This section describes a search: at which share of Se replaced by S does the mean nearest-neighbour distance of InSe (C2/m) come to 2.59 Å, within 0.01 Å? The calculations were done with rev-vdW-DF2, using VASP. Only the settings 0, 25, 50, 75 and 100 % can be computed, and the search is restricted to these values.

The first run, at 25 %, gives 2.65 Å. This is too high, and one run does not tell us which way to go, so a second run is made at 50 %. It gives 2.62 Å. Drawing a straight line through the last two results, we expect the target at about 75 %. The nearest setting we can use is 75 %, and it gives 2.59 Å. At 75 % we obtain 2.59 Å, close enough to 2.59 Å. That ends the search after three runs.

For reference, every run is collected in the following table in the order it was carried out.

| share replaced (%) | mean nearest-neighbour distance (Å) |
|---|---|
| 25 | 2.65 |
| 50 | 2.62 |
| 75 | 2.59 |